The question is at which biaxial strain in the (11-20) plane the volume per atom of Ca2PI (R-3m) comes to 27.9 Å³ to within 0.1 Å³. It is answered by calculations with PBEsol in VASP 6.6.1. The available settings are limited to -2.4, -1.6, -0.8 and 0 %, and each run uses one of these.

The first run is made at 0 % and gives 28.6 Å³.

At this stage the result is too high, and stretching a crystal usually gives it more volume. Setting -0.8 % is therefore run next. It gives 28.3 Å³.

The last two runs, joined by a straight line, place the target at about -1.87 %. At -1.6 %, the nearest setting available, the result is 28.0 Å³.

The result agrees with the target of 27.9 Å³ to within the tolerance, so the search is complete after three runs.